This section determines, by calculation with HSE06@PBE in GPAW, the number of layers that gives MoS2 (P6_3/mmc) a band gap of 1.384 eV to within 0.050 eV. Structural relaxation preceded the calculations and was carried out with PBE+D3(BJ). At settings other than 1, 2, 3 and 5 layers, no runs could be done.

Starting at 3 layers, one obtains 1.545 eV. This value is too high. Since a single run does not indicate in which direction to proceed, a second run is made at 2 layers. It gives 1.770 eV. The direction of the previous step is reversed, and the calculation at 5 layers gives 1.370 eV. With this value the tolerance is met, and the search is complete.